The aim of this search is to find the biaxial strain in the (100) plane at which the volume per atom of NbAl4Ag2Mo (Pmm2) reaches 15.618 Å³, within 0.020 Å³. Each run is a PBEsol calculation in VASP 6.6.1. No run can be made at settings other than -2.4, -1.6, -0.8 and 0 %.

A first run is made at 0 %. It gives 15.913 Å³. So far the value is too high. It is known that stretching a crystal usually gives it more volume, and this points to -0.8 % as the next setting. The run there returns 15.818 Å³. A straight line through the last two runs reaches the target at about -2.48 %. The nearest available setting is -2.4 %, which gives 15.606 Å³. With this result inside the tolerance, the workflow stops, having used three runs in total.